Calculations (LDA, VASP) are used to find at which biaxial strain in the (110) plane the volume per atom of Ba2ScGaO4F2 (I4/mmm) equals 13.19 Å³, to within 0.02 Å³. No settings other than -1, -0.5, 0, +0.5 and +1 % can be run.

The first run is made at 0 %. Result: 13.02 Å³. The value so far is too low. Since stretching a crystal usually gives it more volume, the next setting was taken on the side this indicates: +0.5 %, which gave 13.10 Å³. The linear estimate is about +1.06 %. Nearest setting: +1 %. Result: 13.19 Å³. The result lies within the tolerance of the target, so the search was ended after three runs.